The question is at which strain along [001] under uniaxial stress the volume per atom of NbCu3S4 (P-43m) reaches 20.46 Å³, within 0.02 Å³. We answer it with r2SCAN calculations in VASP. Any run has to use one of -1, 0, +1 and +2 %. Settings in between are not available.

Starting from 0 %, we obtain 20.61 Å³.

The current value is too high, and stretching a crystal usually gives it more volume. So the next run uses −1 %. The result is 20.46 Å³. That is within the tolerance, so the search stops here.